### Searching crystals of space group Pm for a target Debye temperature

Target: a Debye temperature of 381 K, within 20 K. The candidates are 11 crystals of space group Pm. Their Debye temperature is calculated one by one with PBEsol in the unnamed plane-wave code. The volume per atom of every candidate is known from earlier calculations. It is listed below.

| candidate | volume per atom (Å³) |
|---|---|
| HfGeSn2O8 | 13.05 |
| Al4Ga2Sb3P3 | 24.38 |
| Al4SeS3 | 23.48 |
| SbP3 | 20.04 |
| Si3Ge2SnN8 | 11.88 |
| MgMnCu4Si2S8 | 18.03 |
| CsKAg4IBrCl4 | 30.21 |
| Si2Ge3SnN8 | 12.39 |
| AlGaInB5N8 | 8.21 |
| Ta2VCN2 | 10.69 |
| LaScBr4Cl2 | 29.09 |

Earlier results for crystals of space group Pm show a trend. Those with a larger volume per atom mostly have a lower Debye temperature. This guides the choice. The rule applies only to crystals of space group Pm. The first candidate is AlGaInB5N8. Its Debye temperature comes out at 801 K. The result is above the target. So a crystal with a larger volume per atom comes next: Al4SeS3, at 23.48 Å³. It yields 285 K. The last two results define a straight line. It reaches the target at a volume per atom of roughly 20.64 Å³. SbP3, at 20.04 Å³, is the nearest remaining crystal. It yields 302 K. Too low. The next pick is MgMnCu4Si2S8, whose volume per atom is smaller, at 18.03 Å³. The result is 357 K. The value falls short. A smaller volume per atom should help. HfGeSn2O8 has 13.05 Å³ and gives 372 K. The match is found. The search ends here, after five runs.